This section searches 8 crystals of space group P2/m for one with a Young's modulus of 267.7 GPa, to within 10.0 GPa. Candidates are calculated one at a time with MACE-MPA-0 in MACE. Earlier calculations provide the volume per atom of each candidate, and the table below summarises them.

```
candidate      volume per atom (Å³)
CaAl2C2                      14.699
MgSnPb2Te4                   32.639
Pb4TeSeS2                    30.050
CaEuMn4P4                    17.038
HfTiTa4Nb4C10                11.306
ZrMo3N4                      10.671
FeNiPdPt                     13.872
Al3Cu3AgPt5                  14.278
```

Earlier results for crystals of space group P2/m indicate that a larger volume per atom mostly goes together with a lower Young's modulus. The choice of candidates was based on this. The first candidate is HfTiTa4Nb4C10, and its Young's modulus comes out as 501.7 GPa. The value exceeds the target, and the search therefore moves to a larger volume per atom. For Pb4TeSeS2, with a volume per atom of 30.050 Å³, the result is 56.0 GPa. Since the result lies below the target, the next candidate should have a smaller volume per atom. This is CaEuMn4P4, with 17.038 Å³, and its calculation gives 111.2 GPa. This is too low, so a crystal with a smaller volume per atom is tried next: FeNiPdPt, whose volume per atom is 13.872 Å³. It gives 216.2 GPa. At this point the search comes to an end without a match. Taken together, the results so far and the rule that guided the search place the wanted crystal at a volume per atom between 11.306 Å³ and 13.872 Å³, yet none of the candidates not yet tried falls in that interval. The closest result was that of FeNiPdPt, at 216.2 GPa.